Question: which of 10 crystals of space group R-3m has a band gap of 2.833 eV, within 0.200 eV? The band gap is calculated for one candidate at a time with PBE in GPAW. The crystal structures were relaxed beforehand with LDA. Candidates with their known mean atomic mass:

| candidate | mean atomic mass (u) |
|---|---|
| ZnCu | 64.46 |
| RbKPb2O3 | 83.85 |
| YTaC2 | 73.47 |
| NaLaO2 | 48.47 |
| RbLaO2 | 64.09 |
| MgZnO2 | 30.42 |
| Mn2Co4GeSb | 67.50 |
| AlIr | 109.60 |
| TaVC2 | 63.98 |
| KLaO2 | 52.50 |

Guide for the search: in crystals of space group R-3m, earlier results pair a higher mean atomic mass mostly with a smaller band gap. Starting with Mn2Co4GeSb, the band gap comes out as 0.000 eV. Since the value is below the target, MgZnO2 follows, with its lower mean atomic mass of 30.42 u. It gives 2.899 eV. This crystal is the one sought. Search complete.